Which of 12 crystals of four elements has a minimum direct gap of 2.763 eV, within 0.100 eV? We calculate the minimum direct gap one candidate at a time with LDA in VASP 6.6.1.

The candidates and their mean nearest-neighbour distance, as found in earlier calculations, are these:

```json
[
  {"candidate": "AlInCu2Se4", "structure": "I-4", "mean nearest-neighbour distance (Å)": 2.40},
  {"candidate": "LaYAl2O6", "structure": "R32", "mean nearest-neighbour distance (Å)": 1.97},
  {"candidate": "La2ScGaO6", "structure": "P4/mmm", "mean nearest-neighbour distance (Å)": 2.09},
  {"candidate": "K2TaNbO6", "structure": "R3m", "mean nearest-neighbour distance (Å)": 2.12},
  {"candidate": "AlGa3SbP3", "structure": "Pmm2", "mean nearest-neighbour distance (Å)": 2.39},
  {"candidate": "Be2Cd2SeS3", "structure": "Pmm2", "mean nearest-neighbour distance (Å)": 2.27},
  {"candidate": "Li2NbVO6", "structure": "R-3", "mean nearest-neighbour distance (Å)": 1.88},
  {"candidate": "MgZn4CdO6", "structure": "R3", "mean nearest-neighbour distance (Å)": 1.96},
  {"candidate": "AlGaIn2S6", "structure": "P-6m2", "mean nearest-neighbour distance (Å)": 2.41},
  {"candidate": "Ba2CaWO6", "structure": "I4/m", "mean nearest-neighbour distance (Å)": 2.11},
  {"candidate": "LaLuAl2O6", "structure": "P-3m1", "mean nearest-neighbour distance (Å)": 1.92},
  {"candidate": "AlGaIn2As4", "structure": "P-4m2", "mean nearest-neighbour distance (Å)": 2.49}
]
```

Earlier results for crystals of four elements point to a trend. A larger mean nearest-neighbour distance mostly comes with a smaller minimum direct gap, so we pick candidates accordingly.

First up is LaLuAl2O6, which gives 3.901 eV.

The last value is too high. A larger mean nearest-neighbour distance points to La2ScGaO6, at 2.09 Å, which gives 2.810 eV.

The value is within the tolerance, so the search ends with this crystal after two runs.